We search 11 films with (11-20) faces for a surface energy of 0.669 J/m², within 0.100 J/m². Each candidate needs its own calculation. These use PET-OMat-S in UPET.

For each candidate, the mean nearest-neighbour distance is already known from previous calculations. The table collects them.

| candidate | crystal structure | film | mean nearest-neighbour distance (Å) |
|---|---|---|---|
| MgZrO3(11-20) | R3c | 10.7 Å | 2.0172 |
| MgZnTe2(11-20) | R3m | 4.4 Å | 2.6396 |
| MgCd4Se5(11-20) | R3m | 8.7 Å | 2.6078 |
| AlB2P3(11-20) | P3m1 | 6.8 Å | 2.0061 |
| Ge2Sn3C(11-20) | P3m1 | 6.1 Å | 2.3975 |
| ZnSiN2(11-20) | R3m | 6.1 Å | 1.7601 |
| PtRu(11-20) | WC type | 5.5 Å | 2.5610 |
| TiV3Al2C2(11-20) | P3m1 | 7.3 Å | 2.1582 |
| TaNbC(11-20) | P3m1 | 6.2 Å | 2.1173 |
| Ga3AsP2(11-20) | P3m1 | 3.9 Å | 2.3400 |
| HfTiCN(11-20) | R3m | 9.4 Å | 2.0912 |

Earlier results for films with (11-20) faces show a trend. Those with a larger mean nearest-neighbour distance mostly have a lower surface energy. We use this to choose the next candidate. The first calculation is for TaNbC(11-20). It gives 3.104 J/m². The last result is too high. We therefore try MgCd4Se5(11-20), whose mean nearest-neighbour distance of 2.6078 Å is larger. This gives 0.289 J/m². The last two results give a linear estimate. The target should lie at a mean nearest-neighbour distance of about 2.5416 Å. Among those left, PtRu(11-20) is closest at 2.5610 Å. It yields 2.294 J/m². Look at the range of mean nearest-neighbour distance that the search points to. It runs from 2.5610 Å to 2.6078 Å. This range follows from the results so far and from the rule that guided the search. None of the remaining candidates lies in it. Of all crystals tried in the three runs, MgCd4Se5(11-20) came nearest, at 0.289 J/m². So the search ends without finding the wanted crystal.